### Finding the number of layers that gives WS2 (R3m) a chosen band gap

For WS2 (R3m), what number of layers gives a band gap of 1.23 eV within 0.04 eV? Calculations with r2SCAN+rVV10, done in VASP, will tell us. The structures themselves come from an earlier relaxation with r2SCAN+D3(BJ), not from the method used for the properties. Runs were not possible at arbitrary settings. We could use 1, 2, 3 and 4 layers and no others.

A first run at 1 layer returns 1.97 eV. We started at the edge of the range of settings. That result was too high, which left only the settings on one side as candidates. Of these, 2 layers came next, with a result of 1.49 eV. That was a step the right way, yet too small. The next run is further on, at 4 layers, and it yields 1.24 eV. This result meets the target within the tolerance, so we stopped the search at this point.